### The pressure required for a chosen change in volume per atom in LaInSb (I4_1md)

We want the pressure at which LaInSb (I4_1md) has a change in volume per atom of -3.04 %, to within 0.10 %. The runs use PBE in VASP 6.6.1. The available settings are 0.5, 1, 1.5 and 2 GPa. There are no runs at any other setting.

Starting point: 0.5 GPa, which gives -1.10 %. Too high at an extreme setting means the search can only move one way. The next run uses 1 GPa and returns -2.12 %. Draw a straight line through the last two points: it hits the target near 1.45 GPa. We take 1.5 GPa, the closest setting, and get -3.08 %. That is close enough to -3.04 %, within the tolerance, so the search ends after three runs.